Which of 10 crystals of four elements has an effective hole mass of 2.164 mₑ, within 0.070 mₑ? I calculated the effective hole mass for one candidate at a time, using PBEsol in CP2K.

The minimum direct gap for each candidate, from earlier calculations:

```
candidate    structure  minimum direct gap (eV)
Rb2TlBiCl6       Fm-3m                     1.69
HfTiPb2O6        Fm-3m                     2.41
Zr2HfTiO8         R-3m                     2.12
ZrHf2TiO8           Cm                     3.10
BaCa7Zn4S12         Pm                     2.19
KHf2BiO6          Amm2                     3.82
LaTaPb2O6           R3                     2.35
ZrSi2GeO8         Imm2                     2.27
BaHfAl2O6       P4/mmm                     2.49
HfSi2SnO8        I-4m2                     2.73
```

Earlier results for crystals of four elements show that those with a larger minimum direct gap mostly have a larger effective hole mass. I used this to choose the candidates.

For ZrSi2GeO8, the first candidate, the result is 1.592 mₑ.

Since the value is too low, the next choice is HfSi2SnO8, whose minimum direct gap is larger at 2.73 eV. The result is 2.145 mₑ.

This is the crystal I was looking for, so the search ends here.